# Matching a required effective electron mass within a set of crystals of four elements

Calculations with AM05 in SIESTA are used to find, among 11 crystals of four elements, one whose effective electron mass equals 0.20 mₑ within 0.04 mₑ. One candidate is calculated at a time. The geometries used here were obtained from an earlier relaxation with PBEsol.

The table below lists, for each candidate, the minimum direct gap obtained in earlier calculations.

```
candidate   structure  minimum direct gap (eV)
Al2InSb2As      I-4m2                     0.46
MgAlGaO4         Imma                     3.93
ZnCdHgS3         Imm2                     0.89
SiGe3Sn2N8       C2/m                     0.91
SrSn2PbO6       I-42m                     1.83
KYHf2O6         I-42m                     4.14
LuAlGa2O6          R3                     3.29
Li2TaNbO6         R-3                     2.93
MgTiBi2S6          R3                     0.88
InAgGe2O6         R-3                     1.13
AlGa6As4P3        R3m                     1.05
```

In earlier results for crystals of four elements, the effective electron mass was mostly larger when the minimum direct gap was larger. This tendency is used to select among the candidates. MgAlGaO4 is taken first. Its effective electron mass comes out as 0.32 mₑ. The value is above the target. Next comes a crystal with a smaller minimum direct gap: LuAlGa2O6, at 3.29 eV. Its result is 0.32 mₑ. To bring the result down, a crystal with a smaller minimum direct gap is chosen, namely Li2TaNbO6 at 2.93 eV, and it yields 0.59 mₑ. Against the guiding tendency, the value for Li2TaNbO6 is further from the target. The search continues, taking this into account, since the minimum direct gap is not decisive on its own. As the result exceeds the target, the next candidate should have a smaller minimum direct gap. SrSn2PbO6, with 1.83 eV, yields 0.43 mₑ. The value is above the target. Next comes a crystal with a smaller minimum direct gap: AlGa6As4P3, at 1.05 eV. Its result is 0.18 mₑ. The result is close enough to 0.20 mₑ, so this is the crystal that was looked for. The search took five runs.